Which biaxial strain in the (001) plane gives MgO (rock salt) the wanted birefringence

I looked for the biaxial strain in the (001) plane at which the birefringence of MgO (rock salt) comes to 0.018, within 0.001, using PBEsol in Quantum ESPRESSO 7.5. These values rest on structures relaxed with PBE. The setup allows runs at -2.4, -1.6, -0.8 and 0 % and at no other settings.

I started at 0 %, which gives 0.000. With the first run at the limit of the range giving a value that was too low, every remaining setting lies on one side of it. Next in line was -0.8 %, which gave 0.009. The last two runs give a linear estimate of about -1.60 %. The next run is at -1.6 %, the nearest setting, and gives 0.018. That is close enough to 0.018, so no further runs are needed.